This problem asks for the biaxial strain in the (001) plane that brings the mean nearest-neighbour distance of Na2TaNbO6 (P4/mmm) to 2.086 Å, within 0.003 Å. Each run is a PBEsol calculation in GPAW. A run may be performed at each of the settings -4.5, -3, -1.5 and 0 %, but at no other setting.

The initial calculation at 0 % yields 2.130 Å. With the value too high, the choice of the next setting follows from physics: stretching a crystal usually moves its atoms apart. The run at -1.5 % gives 2.110 Å. A linear estimate from the last two results places the target at about -3.3 %. The closest setting available, -3 %, gives 2.086 Å. The result agrees with the target of 2.086 Å within the tolerance, so the search is complete after three runs.